### Searching crystals of space group I4/mmm for a given minimum direct gap

Here's a search through 9 crystals of space group I4/mmm for a minimum direct gap of 6.2 eV (tolerance 0.2 eV). Each minimum direct gap is an HSE06 calculation in VASP 6.6.1, done one candidate at a time. For each candidate, the mean nearest-neighbour distance is already available from earlier calculations:

```
candidate  mean nearest-neighbour distance (Å)
InO                                      2.193
Sr2SnO4                                  2.144
Ca2HfO4                                  2.078
Sr2SiO4                                  2.027
HfPb2Se4                                 2.669
BaO2                                     1.877
Ca2HfSe4                                 2.638
Ca2PbO4                                  2.112
Sr2HfSe4                                 2.708
```

What helps here is that, in earlier results for crystals of space group I4/mmm, a larger mean nearest-neighbour distance has mostly come with a smaller minimum direct gap. So the mean nearest-neighbour distance can guide which one to check.

First up: Sr2HfSe4, with a minimum direct gap of 1.2 eV. Too low. Moving to a smaller mean nearest-neighbour distance, the next candidate is Sr2SiO4 (2.027 Å), which gives 6.3 eV. This crystal fits 6.2 eV, which means the search is over after two runs.